### Matching a required change in volume per atom among lead-doped crystals

Among 8 lead-doped crystals, one with a change in volume per atom of 1.129 % to within 0.200 % is sought. Each candidate in turn is calculated with PBEsol in the unnamed plane-wave code. For each candidate the distance to the site's neighbours is already known from earlier work of this kind and appears in the table that follows.

| candidate | crystal structure | defect | mean distance to neighbours (Å) |
|---|---|---|---|
| In3Sb2P | P3m1 | Pb-doped, cell of 24 atoms | 2.91 |
| Mn3Sn | P6_3/mmc | Pb-doped, cell of 24 atoms | 2.74 |
| GaInSb2 | P3m1 | Pb-doped, cell of 36 atoms | 2.91 |
| InCuTe2 | I-42d | Pb-doped, cell of 32 atoms | 3.01 |
| NaLiCr2F8 | Immm | Pb-doped, cell of 36 atoms | 2.37 |
| Sc6In2O | Fm-3m | Pb-doped, cell of 36 atoms | 3.16 |
| Au5Sn | R32 | Pb-doped, cell of 24 atoms | 3.10 |
| TiFe2BiO6 | R3 | Pb-doped, cell of 40 atoms | 2.55 |

Among lead-doped crystals, a larger distance to the site's neighbours has mostly gone together with a smaller change in volume per atom in earlier results, and the choice of candidates follows this trend.

1. First, Pb-doped In3Sb2P is calculated. Its change in volume per atom comes out as 1.618 %.
2. Too high a result calls for a larger distance to the site's neighbours. The choice falls on Pb-doped InCuTe2, whose distance to the site's neighbours is 3.01 Å, and it gives 1.236 %.

It is thus the crystal that was looked for.